**Tuning of MoO3 (Cmcm) toward a target strain normal to the plane by means of the biaxial strain in the (100) plane**

Runs at different values of the biaxial strain in the (100) plane were performed with rev-vdW-DF2 in VASP in order to bring the strain normal to the plane of MoO3 (Cmcm) to 0.11 %, within 0.02 %. The settings accessible to the calculations are restricted to -1.6, -0.8, +0.8 and +1.6 %.

The initial run is performed at -1.6 % and gives 0.25 %. It is known that a crystal that is stretched in a plane usually gets thinner across it. With the value so far too high, +0.8 % was therefore calculated next, giving -0.11 %. The straight line through the two latest values crosses the target at roughly -0.67 %. Accordingly, -0.8 % is chosen as the nearest available setting, and 0.12 % is obtained. The result therefore agrees with the target of 0.11 % within the tolerance, so no further runs were made. In total, three runs were required.